A formation energy of -3.085 eV/atom, within 0.100 eV/atom, is to be found among 13 crystals of space group P4/mmm. Calculations with PBEsol in SIESTA are carried out for one candidate at a time.

The candidates are listed below together with their mean atomic mass, which is already known.

<table>
<tr><th>candidate</th><th>mean atomic mass (u)</th></tr>
<tr><td>MnFePd6</td><td>93.66</td></tr>
<tr><td>SnPbSeS</td><td>109.24</td></tr>
<tr><td>NaTi2SbC</td><td>50.50</td></tr>
<tr><td>ScAlIn2O6</td><td>39.76</td></tr>
<tr><td>TaAl</td><td>103.97</td></tr>
<tr><td>Ca2ZrVO6</td><td>31.83</td></tr>
<tr><td>Ti2ZnPd</td><td>66.88</td></tr>
<tr><td>La2Ti2SO5</td><td>48.56</td></tr>
<tr><td>TiTaAl2</td><td>70.70</td></tr>
<tr><td>Sr2NbPbO6</td><td>57.13</td></tr>
<tr><td>In2Ni</td><td>96.11</td></tr>
<tr><td>Zr2CuPt</td><td>110.27</td></tr>
<tr><td>Sr3Hf2NbO9</td><td>57.12</td></tr>
</table>

The choice is guided by a trend seen in earlier results for crystals of space group P4/mmm: among them, a higher mean atomic mass mostly goes with a higher formation energy.

The calculation is first performed for NaTi2SbC, yielding a formation energy of -0.218 eV/atom. The value is too high. The next candidate is therefore Ca2ZrVO6, whose mean atomic mass is lower, at 31.83 u, and for which -3.081 eV/atom is obtained. The result lies within the tolerance of the target, so this is the crystal that was looked for, and the search is concluded after two runs.